Selecting among crystals that contain sulfur by their formation energies

Using VASP 6.6.1 at the PBE+D3(BJ) level, I search 11 crystals that contain sulfur for a formation energy of −0.6995 eV/atom, with a tolerance of 0.0200 eV/atom, calculating one candidate at a time. The volume per atom of each candidate is known from earlier calculations and is listed in the table below.

\begin{tabular}{lrr}
\hline
candidate & structure & volume per atom (Å³) \\
\hline
TiMoTeS3 & P3m1 & 19.199 \\
W2MoS6 & Cm & 17.305 \\
SiS2 & P4\_2/nmc & 20.448 \\
HfW3Se4S4 & P-6m2 & 19.495 \\
Zr2Se3S & P-3m1 & 23.730 \\
PtSnSe3S & Pm & 21.797 \\
CdPbSeS & P3m1 & 28.723 \\
NbW3SeS7 & P3m1 & 17.982 \\
InCuSeS & P3m1 & 22.897 \\
Bi3Te2S & P-3m1 & 31.229 \\
GaIn2SeS3 & P3m1 & 24.651 \\
\hline
\end{tabular}

I guide the selection by a trend seen in earlier results for crystals that contain sulfur: a larger volume per atom mostly comes with a higher formation energy. I begin with PtSnSe3S and find a formation energy of −0.4073 eV/atom. The value lies above the target, so I select W2MoS6, with a smaller volume per atom of 17.305 Å³. I find −0.9684 eV/atom. Following a straight line through the last two results, the target should lie near a volume per atom of 19.458 Å³. The closest remaining candidate, HfW3Se4S4 at 19.495 Å³, gives −0.8457 eV/atom. With the result below the target, I move to SiS2, whose volume per atom of 20.448 Å³ is larger. The calculation gives −0.7020 eV/atom. This crystal is the one sought, as its value is close enough to −0.6995 eV/atom to meet the tolerance.